The aim of this series of runs is to find the biaxial strain in its plane at which the band gap of Ge2NCl (single layer) reaches 0.681 eV, within 0.010 eV. Each run is a PBE calculation in CP2K. Because runs are possible only at -1, 0, +1 and +2 %, any setting outside this list lies beyond what the data set can address.

The initial run is made at 0 % and gives 0.708 eV.

The result is too high, but one run cannot show which way the setting should change, so the next calculation is done at −1 %. It gives 0.659 eV. Although the target of 0.681 eV lies between the results of −1 % and 0 %, which are neighbours among the available settings, neither result is within the tolerance, so no setting was found. Of the two, −1 % is closer, at 0.659 eV, and a straight line through both results reaches the target near −0.6 %.